**Searching crystals of space group Pc for a target effective hole mass**

Which of 12 crystals of space group Pc has an effective hole mass of 1.252 mₑ, within 0.060 mₑ? The effective hole mass is calculated with r2SCAN in VASP 6.6.1, one candidate at a time. From earlier calculations, the candidates have the following minimum direct gaps:

| candidate | minimum direct gap (eV) |
|---|---|
| ScTaO4 | 3.555 |
| ZnCd2WN4 | 1.943 |
| AlGaAg2Te4 | 1.015 |
| HfSnS4 | 1.006 |
| TaNbN2 | 0.921 |
| Li2MgSnS4 | 3.085 |
| AlGaCu2Te4 | 0.876 |
| Zn2SiGeSb4 | 0.428 |
| GaIn3N4 | 0.395 |
| Zn2SiGeP4 | 1.638 |
| HfTiS4 | 0.863 |
| Mg2SiGeN4 | 4.288 |

Earlier results for crystals of space group Pc show that those with a larger minimum direct gap mostly have a larger effective hole mass. This guides the choice of the next candidate. Starting with TaNbN2, the effective hole mass comes out as 0.193 mₑ. This is too low, so the next candidate has a larger minimum direct gap: ZnCd2WN4, at 1.943 eV. It gives 1.287 mₑ. This is the crystal sought. It was found after two runs.